This memo tracks a search through 15 crystals of four elements for a minimum direct gap of 3.061 eV, within 0.200 eV. Each candidate is run separately with PBEsol in VASP 6.6.1.

Here is the known mean atomic mass for every candidate.

```
candidate    structure  mean atomic mass (u)
ZrHf2GeO8        I-42m                  54.1
LaVPb2O6          Pmm2                  70.0
KCNO              Pbcm                  20.3
CsCNO             Pnma                  43.7
Al5InSb2As4       Pmm2                  66.1
Al2InB5N8        I-4m2                  20.9
MgCd2Hg3S6        P3m1                  86.9
GaIn2BAs4          I-4                  76.2
NaCdBO3           C2/c                  32.4
LiBeBO3            P-1                  12.5
AlTlAsP             Cc                  84.3
HfCu2WO6           R-3                  58.5
Zn3CdSe2S2        Cmm2                  66.3
BaHfGe2O7         Imma                  52.1
Ti4PdPt3Ge4      P-43m                  97.8
```

Among crystals of four elements, those with a higher mean atomic mass mostly have a smaller minimum direct gap, judging by earlier results. That shapes which candidate we try.

Starting with MgCd2Hg3S6, we get a minimum direct gap of 0.196 eV. We fell short, so the next pick has a lower mean atomic mass. That is BaHfGe2O7, with 52.1 u, giving 2.153 eV. Linear estimate from the last two results: a mean atomic mass of about 36.0 u. Among the candidates left, NaCdBO3 is closest (32.4 u) and gives 2.021 eV. NaCdBO3 moved us further from the target, contrary to the rule of thumb. So mean atomic mass alone does not decide it, and we continue. Since the value is too low, we try KCNO, which has a lower mean atomic mass of 20.3 u. Result: 4.717 eV. The straight line through the two most recent results hits the target at about 27.7 u in mean atomic mass. Nearest remaining is Al2InB5N8, at 20.9 u, giving 2.988 eV. That matches the target of 3.061 eV, and the search ends with this crystal.